Using PET-OMAD-S in UPET, we calculate the transverse speed of sound of 15 crystals of four elements one by one until a value of 1.97 km/s, within 0.10 km/s, is found. The following table lists the mean nearest-neighbour distance of the candidates, taken from earlier calculations.

| candidate | structure | mean nearest-neighbour distance (Å) |
|---|---|---|
| GeSn2Te3Se | Cm | 2.8179 |
| NbVBC | R3m | 2.1376 |
| Al2InSbAs2 | P3m1 | 2.5415 |
| HfTiMoN3 | P3m1 | 2.1437 |
| HfTi2MoC4 | C2/m | 2.1559 |
| Ta2V2CN3 | P-6m2 | 2.0964 |
| AlIn5AsP5 | P1 | 2.4768 |
| Ca6Bi3Br2Cl | P31m | 2.9403 |
| ZrTiMo2Si4 | Pmm2 | 2.5442 |
| LiIn2BiS2 | I-4m2 | 2.5345 |
| Sn5Pb5Te4S6 | Cm | 2.8824 |
| ZnCu2GeTe4 | I-42m | 2.5641 |
| Ti2NiPtGe2 | P-4m2 | 2.4686 |
| TiTaNb2C4 | I-4m2 | 2.1869 |
| ZnCdHgSe3 | Imm2 | 2.5471 |

Among crystals of four elements, a larger mean nearest-neighbour distance mostly goes with a lower transverse speed of sound, according to earlier results. The search uses this trend.

1. As the first candidate, ZrTiMo2Si4 has a transverse speed of sound of 3.34 km/s.
2. This is above the target, so a crystal with a larger mean nearest-neighbour distance is next: Sn5Pb5Te4S6, with 2.8824 Å. It gives 1.57 km/s.
3. Drawing a straight line through the last two points gives a mean nearest-neighbour distance of about 2.8060 Å for the target. GeSn2Te3Se, with 2.8179 Å, is the nearest of those left and gives 1.68 km/s.
4. A straight line through the last two results puts the target at a mean nearest-neighbour distance of about 2.6479 Å. Of the remaining candidates, ZnCu2GeTe4 comes nearest (2.5641 Å), and it gives 1.91 km/s.

The search is thus complete after four runs, with this crystal as the result.